The question addressed is which of 11 crystals that contain zirconium has a volume per atom of 12.4 Å³, within 0.2 Å³. The volume per atom is calculated one candidate at a time with PET-OMAD-S in UPET 0.3.1. The following table gives the mean atomic mass, already known, for each candidate.

| candidate | structure | mean atomic mass (u) |
|---|---|---|
| ZrRh3 | Cu3Au type | 100.0 |
| ZrHfNbN3 | P-3m1 | 67.4 |
| ZrTaV2Ge2 | P4mm | 86.6 |
| Zr2TiMoN4 | I-4m2 | 47.8 |
| ZrTiPb2O6 | P4/mmm | 64.9 |
| Zr3WN4 | P-6m2 | 64.2 |
| ZrMoC2 | P3m1 | 52.8 |
| Zr3HfNi4Sn4 | P-43m | 96.8 |
| Zr2VN3 | P-3m1 | 45.9 |
| BaZrAl2O6 | P4/mmm | 37.9 |
| Zr2TiNbSi8 | Amm2 | 45.7 |

Earlier results for crystals that contain zirconium show that those with a higher mean atomic mass mostly have a larger volume per atom. This trend is used to guide the choice of candidates.

A first calculation was made for ZrMoC2, giving 13.2 Å³.

The last result lies above the target, which points to a crystal with a lower mean atomic mass. Zr2VN3, at 45.9 u, produces 10.6 Å³.

A linear estimate from the last two results places the target near a mean atomic mass of 50.7 u. The closest remaining candidate is Zr2TiMoN4, at 47.8 u, for which 10.7 Å³ was obtained.

The search has been concluded without a match. On the basis of the results obtained so far and the rule used to guide the search, the wanted crystal is expected to have a mean atomic mass between 47.8 u and 52.8 u, but none of the untried candidates falls in that range. The closest result, 13.2 Å³, was obtained for ZrMoC2.